### Finding a target band gap among crystals of three elements

The task was to find a crystal with a band gap of 4.884 eV, within 0.200 eV, among 10 crystals of three elements. Calculations used HSE06@PBE in GPAW 26.7.0, one crystal after another. The geometries came from an earlier relaxation with r2SCAN. The mean atomic mass was already known for every candidate. It is listed below.

```
candidate,structure,mean atomic mass (u)
Ge3SnO8,P2,38.72
Cs2ZrF6,Fm-3m,52.34
Ag3PS3,R3c,64.39
AlGa2As3,I-4m2,65.20
Al2CdTe4,I-4,96.68
Li2PtCl6,Fm-3m,46.85
MgZrO3,Cm,32.71
ZrHf2O6,I4/mmm,60.47
KNaTe,Pnma,63.23
Al2SiO5,P-1,20.26
```

Among crystals of three elements, a higher mean atomic mass had mostly gone with a smaller band gap in earlier results. We used this to choose.

1. First came Ag3PS3. Its band gap was 2.052 eV.
2. That was too low. So a crystal with a lower mean atomic mass came next: Ge3SnO8, with 38.72 u. It gave 3.474 eV.
3. This was too low. We picked MgZrO3, with a lower mean atomic mass of 32.71 u. The result was 4.941 eV.

This was the one. It met the target of 4.884 eV, and the search ended after three runs.